## Search over biaxial strain in the (0001) plane for a chosen minimum direct gap of Al3Ga5Se6S2 (P3m1)

I want the biaxial strain in the (0001) plane that brings the minimum direct gap of Al3Ga5Se6S2 (P3m1) to 0.80 eV, within 0.03 eV, and I find it through LDA calculations in CP2K. Before these calculations, I relaxed the crystal structures with PBE+D3(BJ). Only the following settings can be used for a run: -1, 0, +1 and +2 %.

I start at +2 %, which gives 0.39 eV.

Run one was made at the extreme setting and fell short of the target. With the remaining settings all on one side, 0 % came next. Its result was 0.81 eV. This result is close enough to the target of 0.80 eV, and I end the search after two runs.